The minimum direct gap of crystals of two elements and the search for a target value

Among 11 crystals of two elements, one with a minimum direct gap of 2.3 eV, within 0.2 eV, is sought. Candidates are calculated one at a time with mBJ in VASP. The calculations start from structures already relaxed with HSE06.

Already available for each candidate is its mean atomic mass, as follows.

```
candidate    structure  mean atomic mass (u)
GeSe2         P4_12_12                  76.9
GeO2          P4_12_12                  34.9
GeS2          P4_12_12                  45.6
SiC                R3m                  20.0
GeTe2         P4_12_12                 109.3
ZrO2            P2_1/c                  41.1
ZrO2            rutile                  41.1
CaF2          fluorite                  26.0
SiC               P3m1                  20.0
ZrO2              Pbcn                  41.1
MgSe       zinc blende                  51.6
```

The choice rests on earlier results for crystals of two elements, in which a higher mean atomic mass mostly comes with a smaller minimum direct gap.

Calculated first, SiC (P3m1) gives a minimum direct gap of 3.9 eV. The result is too high. Next is ZrO2 (P2_1/c), whose mean atomic mass is higher at 41.1 u, and it gives 4.7 eV. Contrary to the rule of thumb, ZrO2 (P2_1/c) lands further from the target. Mean atomic mass alone does not decide the outcome, and the search continues. Since the value is too high, GeSe2 follows, with its higher mean atomic mass of 76.9 u. The result is 2.2 eV. This crystal is the one that was looked for, so the search ends here.